## Finding the share of P replaced by Sb that gives Al2AsP (R3m) a chosen volume per atom

The volume per atom of Al2AsP (R3m) is to be brought to 23.88 Å³, within 0.30 Å³, by a suitable choice of share of P replaced by Sb. The calculations use MACE-MPA-0 in MACE. Calculations can be run only at the settings 0, 33.3, 66.7 and 100 %, so the answer has to be taken from among these values.

At 33.3 %, the first run yields 23.26 Å³. This lies below the target. To see which way the value moves, a second run is made at 0 %, which gives 21.93 Å³. The result moved further from the target, so the next setting is 100 %, on the other side. It gives 26.35 Å³. Since the results at 33.3 % and 100 % are on opposite sides of the target, a run at 66.7 %, which lies in between, follows. It gives 24.67 Å³. The search ends without a match. The target, 23.88 Å³, lies between the results of the neighbouring settings 33.3 % and 66.7 %, and both miss it by more than the tolerance. The nearest is 33.3 % at 23.26 Å³, and linear interpolation places the target near 48 %.